### Finding the pressure that gives Rh (fcc) a chosen density of states near the Fermi level

I tried to determine the pressure at which Rh (fcc) reaches a density of states near the Fermi level of 1.215 states/eV per atom, allowing a deviation of 0.004 states/eV per atom. All runs were done with r2SCAN in the unnamed plane-wave code. I could only run the calculations at 0, 4, 8 and 12 GPa.

For a starting point I chose 0 GPa. This gave 1.242 states/eV per atom. I began with the extreme setting, but the value it gave was too high. All remaining settings lay on one side of it. With 8 GPa I obtained 1.186 states/eV per atom.

Using the last two runs for a linear estimate, I expected the target at roughly 3.9 GPa. At 4 GPa, the closest setting I had, the result was 1.213 states/eV per atom. Because this result is within the tolerance of the target, I did not need any further runs.